Which strain along [001] under uniaxial stress brings the transverse strain of TiSi (Cmmm) to -0.34 %, within 0.08 %? Calculations with PBEsol, carried out in VASP, settle this. The settings open to calculation are -2, -1, +1 and +2 %.

The first run, at -2 %, gives 0.81 %. At this stage the value is too high. Because a crystal that is stretched in one direction usually shrinks across it, the search moves to -1 %. The result is 0.41 %. A linear estimate from the last two runs puts the target near +0.9 %. We run at +1 %, the closest available setting, and obtain -0.37 %. This lies within the tolerance. The search ends here.